Objective: a uniaxial stress of −5.707 GPa ± 0.600 GPa for WB (Cmcm), reached by adjusting the strain along [001] under uniaxial stress. Method: PBE, run in VASP. No settings other than -1.5, -0.75, +0.75 and +1.5 % can be run.

Starting at +0.75 %, the result is 2.934 GPa. Status: the value is too high. It is known that more stretching needs more tensile stress. Setting −1.5 % lies on the side this indicates, and its result is −5.902 GPa. That meets the target of −5.707 GPa within the set tolerance, so no further runs are needed.